Matching a required ionisation energy within a set of sheets that contain chlorine

I ask which of 15 sheets that contain chlorine has an ionisation energy of 7.589 eV, within 0.100 eV, and calculate the ionisation energy one candidate at a time with PBE+D3(BJ) in GPAW.

Earlier calculations give the band gap for each candidate, as summarised below.

| candidate | form | band gap (eV) |
|---|---|---|
| CuTe2Cl | 2 layers | 0.598 |
| MnPbI2Cl2 | 2 layers | 1.857 |
| CdBiClO2 | 2 layers | 3.013 |
| BeCl2 | 2 layers | 5.836 |
| AlGaCl6 | single layer | 3.913 |
| Bi2BrClO2 | 2 layers | 2.377 |
| GaTeCl | single layer | 2.314 |
| NiCl2 | single layer | 1.181 |
| NaNbCl6 | single layer | 2.297 |
| LiBiCl4 | single layer | 2.888 |
| Bi2PICl2 | single layer | 1.215 |
| TiCdCl6 | single layer | 2.025 |
| Re3Se4Cl | 2 layers | 1.089 |
| Al2PCl | 2 layers | 0.680 |
| AlAgCl4 | 3 layers | 2.956 |

Earlier results for sheets that contain chlorine show that those with a larger band gap mostly have a higher ionisation energy. I use this trend to guide the choice of the next candidate. I begin with Al2PCl and find an ionisation energy of 5.713 eV. Too low. A crystal with a larger band gap comes next, namely AlAgCl4 at 2.956 eV, which gives 6.450 eV. The result falls short of the target. I therefore choose BeCl2, whose band gap is larger at 5.836 eV, and obtain 7.581 eV. This crystal matches the target of 7.589 eV within the tolerance, so it is the one I was looking for. The search took three runs.